We have been working through 8 crystals that contain oxygen to find one with an elastic constant C33 of 108 GPa, within 7 GPa, by calculating the elastic constant C33 of each candidate in turn with PBEsol in Quantum ESPRESSO.

As a starting point, the volume per atom of each candidate, obtained in earlier calculations, is given in the table below.

```
candidate	structure	volume per atom (Å³)
KNbO3	R3m	12.82
RbO2	I4/mmm	18.77
RbClO4	P4_2/nmc	17.56
WO3	P4/nmm	13.94
InHgO	P4/mmm	18.80
CaCrO4	I4_1/amd	13.50
GaCuO2	R-3m	10.91
SrMoO4	I4_1/a	14.33
```

The selection was guided by the trend seen earlier for crystals that contain oxygen, in which a larger volume per atom mostly comes with a lower elastic constant C33. The first candidate was RbO2, whose elastic constant C33 came out as 81 GPa. That was lower than wanted, so the search continued with RbClO4, which has a smaller volume per atom at 17.56 Å³. Its result was 33 GPa. The value for RbClO4 went the wrong way, contrary to the rule we had assumed, so other influences besides the volume per atom must play a part. We kept searching. Since the value lay below the target, the next candidate was SrMoO4, which has a smaller volume per atom of 14.33 Å³, and its calculation returned 105 GPa. That matches the target of 108 GPa, and the search was complete.